For Al2AsP (P3m1), I searched for the share of P replaced by N that sets its lattice parameter a to 3.89 Å, within 0.02 Å, using LDA in CP2K 2026.2. I could only run the calculations at 0, 33.3, 66.7 and 100 %, so the answer has to come from those settings.

I began with 33.3 %, which gives 3.76 Å.

The value is below the target. With only one point I cannot yet tell the direction, so my second run is at 0 %, giving 3.90 Å.

This falls within the tolerance, and I stopped there.